Calculations with r2SCAN in VASP 6.6.1 are used to search 14 crystals that contain tungsten for one whose degree of spin polarisation near the Fermi level comes to 12 %, allowing a deviation of 3 %, with one candidate calculated at a time. The geometries were not relaxed anew here, but taken from an earlier relaxation with PBEsol. The table below lists the candidates together with their mean atomic mass, which is already known.

| candidate | structure | mean atomic mass (u) |
|---|---|---|
| Co5IrW2 | Amm2 | 106.8 |
| Ba2CuWO6 | Fm-3m | 61.8 |
| VWO5 | Amm2 | 45.0 |
| AlCo4W | F-43m | 74.4 |
| VW4N5 | I4/m | 85.6 |
| Co6WMo | P-6m2 | 79.2 |
| Co7W | P4/mmm | 74.5 |
| TaCo4Ir2W | Amm2 | 123.1 |
| Cr2WMoN4 | Pmm2 | 55.0 |
| Mn3Zn4W | P4/mmm | 76.3 |
| Fe7W | Im-3m | 71.8 |
| Zn2FeW | P4/mmm | 92.6 |
| CoNiW2Si2 | R-3m | 90.2 |
| Fe3Co3PtW | P-4m2 | 90.4 |

Among crystals that contain tungsten, a higher mean atomic mass has mostly gone together with a lower degree of spin polarisation near the Fermi level in earlier results, which provides a guide for the search.

The first crystal calculated is Co7W, which gives 67 %. Since this is too high, a crystal with a higher mean atomic mass is taken next: Co5IrW2, with a mean atomic mass of 106.8 u, which gives 15 %. It follows that this is the crystal being looked for, found after two runs.